# Search for a target Debye temperature among crystals that contain indium

The aim was to find which of 15 crystals that contain indium has a Debye temperature of 203.7 K, within 20.0 K. Candidates were calculated one after another using PET-OMat-S in UPET.

Earlier calculations provide the volume per atom for every candidate. These values are given in the following table.

| candidate | volume per atom (Å³) |
|---|---|
| LiCe2ZnIn2 (P-6m2) | 23.657 |
| In4SbAsP2 (P-42m) | 29.641 |
| Cs7K5In2As6 (Pm) | 42.167 |
| Sc2AlInN4 (Fmmm) | 11.219 |
| SmInRh2Bi (I4mm) | 23.006 |
| ScAlIn2N4 (Pm) | 14.264 |
| Sc3Al3GaIn4BN12 (P3) | 12.873 |
| Y2Sc3In3N8 (Pmm2) | 12.919 |
| Sc5Al2InN8 (I-4m2) | 13.741 |
| AlIn4Sb4As (Imm2) | 33.760 |
| AlGa3In4As8 (I-4m2) | 26.603 |
| ScAl2In2N5 (R3m) | 13.558 |
| InNiAu2 (Pmmm) | 16.880 |
| Ga2In4As3P3 (Cm) | 25.990 |
| TiInAs2 (P3m1) | 27.106 |

Earlier results for crystals that contain indium show that those with a larger volume per atom mostly have a lower Debye temperature. This trend guides the choice of candidates.

1. We started with LiCe2ZnIn2, which gave 237.6 K.
2. To lower the result, the next candidate needed a larger volume per atom. Ga2In4As3P3, with 25.990 Å³, gave 283.0 K.
3. The value for Ga2In4As3P3 moved away from the target, which the rule of thumb did not predict. Other factors besides the volume per atom are involved. Since the value was above the target, we chose a crystal with a larger volume per atom. The choice was In4SbAsP2, at 29.641 Å³, which gave 244.1 K.
4. A straight line through the last two results puts the target at a volume per atom of about 33.433 Å³. Of the remaining candidates, AlIn4Sb4As comes nearest, at 33.760 Å³, and it gave 206.1 K.

It is therefore the crystal that was looked for. The search required four runs.